### Setting the strain normal to the plane of HfTiVN3 (I4mm) by adjusting the biaxial strain in the (001) plane

The task is to find the biaxial strain in the (001) plane at which HfTiVN3 (I4mm) has a strain normal to the plane of 0.595 %, to within 0.100 %. The strain normal to the plane is calculated with PBEsol in VASP. Runs are possible at -2.4, -1.2, +1.2 and +2.4 % and at no other setting.

We start at +1.2 %. The result is -0.544 %.

It is known that a crystal that is stretched in a plane usually gets thinner across it. Since the value so far is too low, this points the search toward -1.2 %, and that setting gives 0.558 %.

The search is therefore complete after two runs, with the result within the tolerance.